**Volume per atom of Cd3Pt3SnSb (Pm) as a function of biaxial strain in the (100) plane**

This search seeks the biaxial strain in the (100) plane at which the volume per atom of Cd3Pt3SnSb (Pm) equals 21.103 Å³ within 0.020 Å³, computed with PET-OMat-S in UPET. The accessible settings are restricted to -2, -1, 0, +1 and +2 %.

The run at +1 % returns 21.283 Å³. The result so far is too high. Given that stretching a crystal usually gives it more volume, -1 % is run next and yields 21.099 Å³. This is within tolerance of the target, and no further runs are needed. Interpolated, the setting for exactly 21.103 Å³ is about -0.96 %.